For ScAs (rock salt), the share of Sc replaced by La is sought at which the mean nearest-neighbour distance equals 2.9019 Å to within 0.0200 Å. The runs are done with PBEsol in VASP 6.6.1. Runs are available only at 0, 25, 50, 75 and 100 %.

The search starts at 0 %, which gives 2.7087 Å. With the extreme setting, the first result was too low. The search therefore continued on the one remaining side with 25 %, which gave 2.8163 Å. By a straight line through the two latest values, the target lies at about 45 %. At 50 %, the nearest setting, the result is 2.8963 Å. The value is close enough to the target, so no further run is needed. The search took three runs.